Screening crystals of space group Pnnm that contain tin for a target density of states near the Fermi level

Which of 8 crystals of space group Pnnm that contain tin reaches a density of states near the Fermi level of 0.38 states/eV per atom within 0.01 states/eV per atom? We answer this by calculating each candidate in turn with PBE in VASP.

The following table lists the mean atomic mass, known beforehand for every candidate.

| candidate | mean atomic mass (u) |
|---|---|
| CuPdSn2 | 101.85 |
| CuAgSn2 | 102.21 |
| NiCuSn2 | 89.91 |
| CoCuSn2 | 89.97 |
| CoNiSn2 | 88.76 |
| CuAuSn2 | 124.48 |
| CuPtSn2 | 124.01 |
| NiPtSn2 | 122.80 |

Earlier work on crystals of space group Pnnm that contain tin shows the density of states near the Fermi level mostly falling as the mean atomic mass rises, so candidates with a higher mean atomic mass are expected to have a lower density of states near the Fermi level. For CuAgSn2, the first candidate, we obtain a density of states near the Fermi level of 0.35 states/eV per atom. The result falls short of the target. We therefore pick CuPdSn2, whose mean atomic mass is lower at 101.85 u, and obtain 0.38 states/eV per atom. It is the crystal the search is after, so no further candidate is checked.